Searching crystals that contain silicon for a wanted minimum direct gap

This entry records a search among 12 crystals that contain silicon for a minimum direct gap of 4.587 eV, within 0.100 eV. I run PBE0@PBE in GPAW 26.7.0 for one candidate at a time. The geometries come from an earlier relaxation with PBEsol.

Each candidate is listed with its mean atomic mass, known beforehand.

| candidate | mean atomic mass (u) |
|---|---|
| Os2Si3 (Pbcn) | 92.94 |
| SiGe3O8 (C2/m) | 31.16 |
| HfSiGeN4 (Cm) | 47.89 |
| Si5SnC6 (Pm) | 27.60 |
| Cd4SiGeO8 (P3m1) | 48.45 |
| Si2Ge (C2/m) | 42.93 |
| SiGe2SnO8 (Immm) | 35.00 |
| MgSiO3 (C2/m) | 20.08 |
| SiGe (P-3m1) | 50.36 |
| Zr2SiPbO8 (I-4m2) | 45.48 |
| SiGeSnN4 (Pm) | 39.35 |
| SnSiO4 (P2) | 35.13 |

Among crystals that contain silicon, a higher mean atomic mass has mostly gone with a smaller minimum direct gap in earlier results, so I let that guide which candidate to try.

Starting with MgSiO3, I obtain a minimum direct gap of 7.329 eV.

The result is too high. Next is SiGe, whose mean atomic mass is higher at 50.36 u, and it gives 1.565 eV.

Drawing a straight line through the two most recent results, the target corresponds to a mean atomic mass of roughly 34.48 u. Of the candidates left, SiGe2SnO8 (35.00 u) is nearest, and its result is 4.569 eV.

This is the crystal I was looking for.